Here we search among crystals. There are 11 crystals with the cubic perovskite structure to choose from. We want a formation energy of −2.28 eV/atom (within 0.10 eV/atom). Each calculation uses GPAW 26.7.0 with r2SCAN and covers one candidate. Each candidate's volume per atom is known from earlier calculations. The table lists them.

```
candidate  volume per atom (Å³)
SrZrO3                    14.20
CsPbF3                    22.59
SrGeS3                    21.93
CsTlCl3                   33.28
CsHgF3                    19.54
CaTiO3                    11.50
AlInO3                     9.91
BaNaF3                    15.01
CsGaCl3                   27.09
TlHgBr3                   33.96
CsZnCl3                   25.13
```

We can use a trend seen in crystals with the cubic perovskite structure. Those with a larger volume per atom mostly have a higher formation energy.

Our first calculation is for CaTiO3. It gives −3.36 eV/atom. To bring the value up, the next candidate has a larger volume per atom: CsHgF3 (19.54 Å³). The result is −2.23 eV/atom. That is our crystal. In total we made two runs.